Finding the biaxial strain in the (100) plane that gives HfSnP2I2 (Pm) the wanted density

We want to find the biaxial strain in the (100) plane at which HfSnP2I2 (Pm) has a density of 6.22 g/cm³, within 0.01 g/cm³. The runs are done with PBE+D3(BJ) in VASP 6.6.1. Keep in mind that calculations are available only at -3, -2, -1 and 0 %, so the answer has to be one of these settings.

Starting at 0 %, we find 6.14 g/cm³. So far the result is too low. Recall that stretching a crystal usually lowers its density. Following that, we try -1 % next and obtain 6.22 g/cm³. The result lies within the tolerance, and we are done.